# Crystals that contain nickel screened by maximum zone-centre phonon frequency without LO shift

Here the question is which of 11 crystals that contain nickel reaches a maximum zone-centre phonon frequency without LO shift of 252 cm⁻¹, give or take 5 cm⁻¹. The maximum zone-centre phonon frequency without LO shift is computed for one candidate at a time, with PBE in VASP.

For all candidates, the mean atomic mass is known in advance:

| candidate | mean atomic mass (u) |
|---|---|
| FeNi3 (Cu3Au type) | 57.98 |
| Ni2CN (P4/mmm) | 35.85 |
| In2Ni (I4/mcm) | 96.11 |
| ZnInNiP (P3m1) | 67.47 |
| NiMo (P4/nmm) | 77.32 |
| MnNi2Mo (P4/mmm) | 67.07 |
| NaNiO2 (C2/m) | 28.42 |
| LuY2Ni3Sb3 (P3m1) | 99.35 |
| Ti2InNi2P (R3m) | 59.82 |
| Ni3Sb (Fm-3m) | 74.46 |
| HfNiSn (half-Heusler) | 118.63 |

We can use a trend from earlier results for crystals that contain nickel: those with a higher mean atomic mass mostly show a lower maximum zone-centre phonon frequency without LO shift. LuY2Ni3Sb3 is the first candidate. Its result is 206 cm⁻¹. Because the last result is too low, the next choice is In2Ni, a crystal with a lower mean atomic mass (96.11 u). It gives 187 cm⁻¹. This goes against the rule: In2Ni is further from the target, not closer. The mean atomic mass evidently does not decide everything, and the search goes on. Since the result is below the target, the next candidate should have a lower mean atomic mass. We choose NiMo (77.32 u), which gives 227 cm⁻¹. A linear estimate from the last two results places the target near a mean atomic mass of 65.58 u. The nearest remaining candidate is MnNi2Mo (67.07 u), which yields 254 cm⁻¹. The result is within the tolerance, so this is the crystal we were looking for.